Which of 10 films that contain germanium has a minimum direct gap of 3.1 eV, within 0.1 eV? The minimum direct gap is calculated with PBE in VASP 6.6.1 for one candidate at a time.

Earlier calculations give the mean nearest-neighbour distance of each candidate, listed in the following table.

| candidate | crystal structure | film | mean nearest-neighbour distance (Å) |
|---|---|---|---|
| TiGeO4(010) | Cmmm | 9.8 Å | 1.8997 |
| Ge3SeO5(001) | – | 11 Å, Se at the surface | 1.8130 |
| GeSnO4(100) | Cmmm | 16.3 Å | 1.9351 |
| Zn3Si2GeN6(10-10) | P31m | 4.7 Å | 1.7785 |
| GeSnTeS(11-20) | R3m | 4.2 Å | 2.5976 |
| MgGeO3(100) | C2/m | 11.6 Å | 1.8822 |
| Ga2Ge2O7(001) | C2/c | 9.3 Å | 1.7784 |
| Ge2SnTe2Se(11-20) | P3m1 | 8.4 Å | 2.7445 |
| SiGeO4(100) | Cmmm | 6.1 Å | 1.7558 |
| HfGeO4(100) | I-4m2 | 3.9 Å | 1.8785 |

Among films that contain germanium, a larger mean nearest-neighbour distance mostly goes with a smaller value of minimum direct gap, according to earlier results. The search makes use of this.

1. The calculation for TiGeO4(010), taken first, yields 0.7 eV.
2. To raise the value, the next candidate is SiGeO4(100), with a smaller mean nearest-neighbour distance of 1.7558 Å. Its result is 3.0 eV.

With this result the search for a crystal matching 3.1 eV is complete.